For 11 crystals that contain phosphorus, the question is which one reaches a band gap of 1.78 eV within 0.08 eV. One candidate after another is calculated with r2SCAN0, using VASP. Structural relaxation preceded the calculations and was carried out with PBE. Known values of the mean atomic mass for all candidates appear in the table below.

<table>
<tr><th>candidate</th><th>structure</th><th>mean atomic mass (u)</th></tr>
<tr><td>Al2In3As2P3</td><td>Cm</td><td>64.1</td></tr>
<tr><td>In4SbP3</td><td>P-43m</td><td>84.2</td></tr>
<tr><td>Al3As2P</td><td>I-4m2</td><td>43.6</td></tr>
<tr><td>AlGaBiP</td><td>Pmm2</td><td>84.2</td></tr>
<tr><td>AlP</td><td>wurtzite</td><td>29.0</td></tr>
<tr><td>Al3SbP2</td><td>Imm2</td><td>44.1</td></tr>
<tr><td>Ga3SbP2</td><td>Imm2</td><td>65.5</td></tr>
<tr><td>Ga3As2P</td><td>I-4m2</td><td>65.0</td></tr>
<tr><td>Ga4SbAsP2</td><td>Pmm2</td><td>67.2</td></tr>
<tr><td>Al2GaP2N</td><td>P3m1</td><td>33.3</td></tr>
<tr><td>Ga2SbP</td><td>P-4m2</td><td>73.0</td></tr>
</table>

Among crystals that contain phosphorus, a higher mean atomic mass has mostly gone with a smaller band gap in earlier results. The choice of candidate follows this.

Calculation begins with AlP, which gives 3.59 eV. Too high a result leads to Ga2SbP, a candidate with a higher mean atomic mass (73.0 u). The calculation gives 1.79 eV. With this value inside the tolerance, the search is complete after two runs.